Target: a mean nearest-neighbour distance of 2.529 Å ± 0.003 Å for TiAl6Ru3 (Amm2). Parameter varied: pressure. Method: r2SCAN, VASP 6.6.1. No setting other than 0, 5, 10 and 20 GPa can be used in the runs.

First setting: 0 GPa. Result: 2.567 Å. At this stage the result is too high, and pressure usually brings the atoms closer together. Setting 5 GPa is therefore run next. It gives 2.548 Å. Drawing a straight line through the two latest results puts the target near 10.0 GPa, so the next run is at 10 GPa. It gives 2.531 Å. With this result inside the tolerance, the search is concluded.